The task is to find the share of Mg replaced by Cd at which MgCN2 (R-3m) has a volume per atom of 12.278 Å³, within 0.100 Å³. The calculations are carried out with PBEsol in VASP 6.6.1. The set of available settings is limited to 0, 33.3, 66.7 and 100 %.

Starting at 33.3 %, we obtain 11.550 Å³. Since the value is too low and one run cannot indicate the direction, we try 100 % next. This gives 13.110 Å³.

A linear estimate from the last two runs puts the target at about 64 %. The nearest setting we can use is 66.7 %, giving 12.313 Å³. This result is close enough to the target, so no further runs are needed.

The runs discussed so far are summarised below, in the order in which they were performed.

| share replaced (%) | volume per atom (Å³) |
|---|---|
| 33.3 | 11.550 |
| 100 | 13.110 |
| 66.7 | 12.313 |